A volume per atom of 22.1 Å³, within 0.8 Å³, is the target for a search among 11 crystals that contain aluminium. The calculations use revPBE+D3(BJ) in GPAW 26.7.0, one candidate after another. The table lists the known mean atomic mass of every candidate.

| candidate | mean atomic mass (u) |
|---|---|
| AlInSbP (Pmm2) | 73.6 |
| MgAl2C2 (P-3m1) | 20.5 |
| Al2GaP3 (P3m1) | 36.1 |
| AlGaH6 (Imma) | 12.8 |
| AlGaBiSb (P3m1) | 106.9 |
| AlP (wurtzite) | 29.0 |
| Al4Se3S (P3m1) | 47.1 |
| AlH3 (Fd-3m) | 7.5 |
| AlGaBi2 (P3m1) | 128.7 |
| AlH3 (R-3c) | 7.5 |
| Al2SeS (P-6m2) | 41.2 |

For crystals that contain aluminium, earlier results link a higher mean atomic mass to a larger volume per atom in most cases. The choice of the next candidate follows this trend.

The search starts with Al2GaP3, which gives 20.1 Å³.

Too low, so the search moves to a higher mean atomic mass. The choice is Al4Se3S, with 47.1 u, which gives 23.0 Å³.

The last two results, joined by a straight line, call for a mean atomic mass near 43.7 u. Among those left, Al2SeS (41.2 u) is closest. It gives 22.2 Å³.

Its result meets the target of 22.1 Å³ within the tolerance, and the search among the crystals ends.